Which of 12 films that contain tellurium reaches an ionisation energy of 5.394 eV, within 0.040 eV? To answer this, I computed the ionisation energy of one candidate at a time with r2SCAN in the unnamed plane-wave code. Before these calculations, I had relaxed all structures with PBEsol. The following table gives the previously calculated band gap for each candidate.

| candidate | crystal structure | film | band gap (eV) |
|---|---|---|---|
| Zn2Cd2TeS3(11-20) | P3m1 | 4.0 Å | 3.07 |
| Ge4Sn2Te3Se3(010) | Cm | 18.8 Å | 0.44 |
| ZnHg4Te4Se(11-20) | R3m | 9.0 Å | 1.03 |
| Ge2BiSbTe5(010) | Cm | 6.1 Å | 0.75 |
| PtSnTe4(110) | Imma | 11.4 Å | 0.18 |
| ScZn2Te3H(11-20) | P-6m2 | 9.7 Å | 0.74 |
| Pb3TeSeS(11-20) | P3m1 | 4.3 Å | 1.82 |
| GeTe(001) | P4/nmm | 8.8 Å | 0.53 |
| ReMoTe2S2(110) | Imm2 | 10.1 Å | 0.18 |
| Sn3Te2Se(10-10) | P-3m1 | 15.1 Å | 0.22 |
| Zn5TeSe2S2(010) | Imm2 | 4.0 Å | 2.34 |
| ScGe2SbTe5(010) | Cm | 5.9 Å | 1.08 |

The choice of candidates was guided by earlier results for films that contain tellurium, in which a larger band gap was mostly accompanied by a higher ionisation energy.

The first candidate was Zn2Cd2TeS3(11-20), for which I obtained an ionisation energy of 6.240 eV. Since the result is above the target, the next candidate was ScGe2SbTe5(010), with a smaller band gap of 1.08 eV. This gave 4.709 eV. A straight line through the last two results puts the target at a band gap of about 1.97 eV. Of the remaining candidates, Pb3TeSeS(11-20) comes closest, at 1.82 eV, and it gave 4.974 eV. This is too low, so I turned to a crystal with a larger band gap: Zn5TeSe2S2(010), whose band gap is 2.34 eV. It gave 5.388 eV. With this result inside the tolerance, I identified this crystal as the one sought.